Target: a volume per atom of 9.731 Å³ for Ti2W3CN4 (P3m1), give or take 0.010 Å³. The setting to find is the biaxial strain in the (0001) plane. Calculations are done with PBEsol in GPAW. The available settings are -1.5, -1, -0.5 and 0 %. There are no runs at any other setting.

The first run is at 0 % and gives 9.884 Å³. We know that stretching a crystal usually gives it more volume. With the current value too high, that points to -1 %, and the run there gives 9.728 Å³. This lies within the tolerance of the target, and the search is done. If we interpolate between runs, the value 9.731 Å³ falls at about -0.981 %.